Candidate by candidate, PBE calculations in the unnamed plane-wave code test 12 crystals that contain cadmium for a bulk modulus within 3 GPa of 49 GPa.

The following table collects the formation energy of each candidate, as known from earlier calculations.

```
candidate,structure,formation energy (eV/atom)
Cd4Te2SeS,P2/m,-0.3599
ZnCd2Se2S,I-4m2,-0.6561
ZnCd4Te5,Imm2,-0.4570
ZnCdGeSnO6,R3,-1.4448
Mg3Cd2O5,Immm,-1.9528
Cd3HgSeS3,P3m1,-0.5182
Zn3CdSe2S2,P3m1,-0.6931
ZnCdO2,P3m1,-1.1668
Mg2ZnCdO4,Amm2,-1.8711
Li2CdSiTe4,I-4,-0.5327
CdSe,wurtzite,-0.6290
In2CdSe4,I-4,-0.5829
```

Among crystals that contain cadmium, a higher formation energy mostly goes with a lower bulk modulus, according to earlier results. The search uses this to pick its next candidate.

We begin with ZnCdGeSnO6, which gives 85 GPa. Too high. We turn to Zn3CdSe2S2, whose formation energy is higher at -0.6931 eV/atom, and obtain 57 GPa. A straight line through the last two results puts the target at a formation energy of about -0.4783 eV/atom. Of the remaining candidates, ZnCd4Te5 comes nearest with -0.4570 eV/atom, and it gives 36 GPa. A linear estimate from the last two results points to a formation energy near -0.6032 eV/atom. The closest candidate left is In2CdSe4, at -0.5829 eV/atom, which yields 24 GPa. In2CdSe4 goes the wrong way, which shows that the formation energy alone does not decide the outcome. We carry on. Since the value lies below the target, we choose ZnCd2Se2S for its lower formation energy, -0.6561 eV/atom. Its result is 51 GPa. That matches the target of 49 GPa, and the search ends after five runs.